For TaW (Cmmm), the question is which share of W replaced by Mo gives a lattice parameter c of 4.549 Å, with a tolerance of 0.002 Å. The runs use PET-OMat-S in UPET. Calculations are available only at 0, 6.25, 12.5 and 25 %.

The first run, at 0 %, gives 4.562 Å.
At the first setting, which lies at the edge of the range, the value was too high. The search continues on the only side left, with 12.5 %, and the result is 4.553 Å.
That moved toward the target without reaching it. The next run goes further, to 25 %, and gives 4.544 Å.
The settings 12.5 % and 25 % are neighbours, and the target of 4.549 Å lies between their results, yet neither result falls within the tolerance. The closer of the two is 12.5 %, with 4.553 Å. A straight line between the two results would reach the target at about 18.1 %.